**The volume per atom of InSnO4 (I-4m2) as a function of biaxial strain in the (110) plane: work so far**

The question for InSnO4 (I-4m2) is at which biaxial strain in the (110) plane its volume per atom reaches 15.068 Å³, within 0.020 Å³. We answer it with PET-OMat-S calculations in UPET. The available settings are -3.6, -2.4, -1.2 and 0 %, and any answer must come from this list.

The first run, at -3.6 %, gives 14.687 Å³.

Our current value was too low. Physics helps here: stretching a crystal usually gives it more volume. That fixes the side of the next setting, -1.2 %, and the run there gave 14.955 Å³.

Drawing a straight line through the last two results puts the target at roughly -0.2 %. The next run was therefore at 0 %, the nearest available setting, and gives 15.070 Å³.

That result falls inside the tolerance, and the search ends after three runs.

For reference, all of these runs are collected in the following table in the order they were carried out.

```
strain (%)  volume per atom (Å³)
-3.6                      14.687
-1.2                      14.955
0                         15.070
```